The task is to find, among 10 crystals that contain cadmium, a crystal whose longitudinal speed of sound is 3.20 km/s to within 0.03 km/s. I run PET-OMat-S+D3(BJ) calculations in UPET 0.3.1 for one candidate after another.

The following table lists the mean nearest-neighbour distance for every candidate, as known from earlier calculations.

| candidate | mean nearest-neighbour distance (Å) |
|---|---|
| Cd4Te3Se (P-43m) | 2.733 |
| Cd2HgTe2Se (P3m1) | 2.748 |
| Zn3CdSeS3 (R3m) | 2.381 |
| MgCd4TeS4 (I-4m2) | 2.546 |
| Cd3Te2Se (P3m1) | 2.736 |
| Mg2Cd2HgSe5 (C2) | 2.589 |
| Cd3TeSeS (P3m1) | 2.642 |
| Cd4TeSeS2 (Cm) | 2.598 |
| Zn3Cd8HgSe10S2 (P1) | 2.527 |
| ZnCdHgSe3 (P3m1) | 2.557 |

I choose the next candidate using a trend from earlier results: in crystals that contain cadmium, a larger mean nearest-neighbour distance mostly comes with a lower longitudinal speed of sound.

I begin the search with Mg2Cd2HgSe5 and obtain a longitudinal speed of sound of 3.61 km/s. Too high, so the next candidate should have a larger mean nearest-neighbour distance. I pick Cd4Te3Se, with 2.733 Å, which gives 3.21 km/s. That matches the target of 3.20 km/s, and I stop after two runs.